### Screening crystals of space group I2_12_12_1 by longitudinal speed of sound

We search 12 crystals of space group I2_12_12_1 for a longitudinal speed of sound of 5.4 km/s, allowing 0.2 km/s. One candidate at a time is calculated with PET-OMat-S in UPET 0.3.1. Before the search, the mean nearest-neighbour distance of each candidate is known from previous calculations, as listed below.

| candidate | mean nearest-neighbour distance (Å) |
|---|---|
| GaBSbP | 2.20 |
| MgSnSbP | 2.65 |
| SiSn | 2.52 |
| MgPbAsP | 2.61 |
| CoNi5CuPt | 2.49 |
| AlCuTeS | 2.40 |
| SiC | 1.81 |
| AlAgTeS | 2.47 |
| MgSiAsP | 2.37 |
| MgSnBiP | 2.66 |
| MgSnAsP | 2.58 |
| GaBP2 | 2.10 |

For crystals of space group I2_12_12_1, earlier results link mean nearest-neighbour distance and longitudinal speed of sound: where the mean nearest-neighbour distance is larger, the longitudinal speed of sound is mostly lower. This trend guides the choice.

1. The first candidate is MgPbAsP, with a longitudinal speed of sound of 3.7 km/s.
2. Too low, so we move to a smaller mean nearest-neighbour distance. For AlCuTeS, with 2.40 Å, the result is 4.6 km/s.
3. A straight line through the last two results puts the target at a mean nearest-neighbour distance of about 2.21 Å. Of the remaining candidates, GaBSbP comes nearest, at 2.20 Å, and gives 5.6 km/s.

The match is within the tolerance, so the search over crystals is complete.